The goal is a mean nearest-neighbour distance of 1.885 Å, within 0.001 Å, for AlN (wurtzite), and the setting we vary is the biaxial strain in the (10-10) plane. All runs use MEAM in LAMMPS 22 Jul 2025. Only the settings -2.4, -1.6, -0.8 and 0 % are available for runs, so the search is limited to these.

The search begins at 0 %, where the value is 1.893 Å. Our current value is too high. Physics points the way here: stretching a crystal usually moves its atoms apart. Following that, we moved to -0.8 % and obtained 1.888 Å. Fitting a straight line through the two most recent results gives about -1.28 %, and the nearest setting, -1.6 %, yields 1.885 Å. That is close enough to the target of 1.885 Å, and no further runs are needed.